Exercise: at which pressure does the density of Si7Ge (Amm2) reach 2.846 g/cm³, within 0.008 g/cm³? We answer this with calculations using PBEsol in GPAW 26.7.0. The runs can be done at 0, 1.5, 3, 4.5 and 6 GPa. No other settings are possible.

Start with 0 GPa. The calculation returns 2.734 g/cm³.

We have a value that is too low. It is known that pressure raises the density. This points to 3 GPa as the next setting. That run gives 2.820 g/cm³.

The last two runs define a straight line. On it, the target lies at roughly 3.9 GPa. The closest setting we can use is 4.5 GPa, which gives 2.860 g/cm³.

The answer is that no available setting works. The target 2.846 g/cm³ lies between the results of the neighbours 3 GPa and 4.5 GPa, and both are outside the tolerance. The closest is 4.5 GPa, giving 2.860 g/cm³. A straight line through the two results reaches the target near 4.0 GPa.